We want to know the biaxial strain in the (001) plane at which Ba2ZrTiO6 (P4/mmm) has a strain normal to the plane of 1.932 %, to within 0.200 %. The runs below were done with PET-OMAD-S+D3(BJ) in UPET. Results can be looked up for the settings -3, -1.5, +1.5 and +3 %, but not for any intermediate setting.

We start at +1.5 %, which gives -0.785 %. At this point the result is too low. It is known that a crystal that is stretched in a plane usually gets thinner across it. The search therefore continues with -1.5 %, and the value becomes 0.877 %. From a linear estimate based on the last two runs, the target should lie at about -3.4 %. Running at -3 %, the closest available setting, gives 1.834 %. That is close enough to the target of 1.932 %, and the search ends after three runs.

For reference, all of these runs are collected in the following table, in the order they were carried out.

| strain (%) | normal strain (%) |
|---|---|
| 1.5 | -0.785 |
| -1.5 | 0.877 |
| -3 | 1.834 |